### Screening crystals of two elements for a given maximum zone-centre phonon frequency without LO shift

Which of 8 crystals of two elements has a maximum zone-centre phonon frequency without LO shift of 168.84 cm⁻¹, within 7.00 cm⁻¹? The maximum zone-centre phonon frequency without LO shift is calculated for one candidate at a time with PET-OMat-S in UPET 0.3.1. Previous calculations supply the following values of mean nearest-neighbour distance:

| candidate | structure | mean nearest-neighbour distance (Å) |
|---|---|---|
| SiO2 | P6_422 | 1.623 |
| In3Ni2 | P-3m1 | 2.642 |
| Al3Cu | P4/mmm | 2.663 |
| ZnCu | CsCl type | 2.563 |
| InPt | CsCl type | 2.874 |
| PdRu4 | P-3m1 | 2.652 |
| ThBi2 | P4/nmm | 3.276 |
| HfMo | CsCl type | 2.873 |

For crystals of two elements, previous calculations show a trend: as the mean nearest-neighbour distance rises, the maximum zone-centre phonon frequency without LO shift mostly falls. A larger mean nearest-neighbour distance therefore suggests a lower maximum zone-centre phonon frequency without LO shift.

For SiO2, calculated first, the result is 1166.73 cm⁻¹.

The last value is too high. A larger mean nearest-neighbour distance points to InPt, at 2.874 Å, which gives 116.99 cm⁻¹.

A straight line through the last two results puts the target at a mean nearest-neighbour distance of about 2.812 Å. Of the remaining candidates, HfMo comes nearest, with 2.873 Å, and it gives 170.46 cm⁻¹.

With a value this close to the target of 168.84 cm⁻¹, this crystal is the answer, found after three runs.